### A crystal with a chosen Fermi velocity among crystals that contain iodine

Which of 13 crystals that contain iodine has a Fermi velocity of 5.16 ×10⁵ m/s, within 0.10 ×10⁵ m/s? The Fermi velocity was calculated with LDA in CP2K, one candidate at a time.

Below, each candidate is listed with its volume per atom as found in earlier calculations.

```
candidate	structure	volume per atom (Å³)
CsI3	I4/mmm	39.01
MgCuPI	R3m	21.88
CoNiPI	P3m1	18.61
BiI	zinc blende	49.87
MnI2	P4/mmm	41.37
BiI	P6_3/mmc	44.80
CrCuIN	R3m	16.73
CuI2	P4/mmm	36.82
AlInPI	P4mm	25.86
CoNiAsI	P3m1	19.33
CoNiSbI	P3m1	21.33
MgNiPI	Pmm2	23.46
ZrMoPI	Pmm2	20.59
```

For crystals that contain iodine, previous calculations suggest a simple rule: where the volume per atom is larger, the Fermi velocity is mostly higher. The next candidate is picked accordingly.

The search begins with CoNiSbI, which gives 2.35 ×10⁵ m/s.

Since the value is too low, the next candidate should have a larger volume per atom. That is BiI (P6_3/mmc), at 44.80 Å³, and it yields 5.13 ×10⁵ m/s.

This crystal is the one we were looking for, so the search stops here.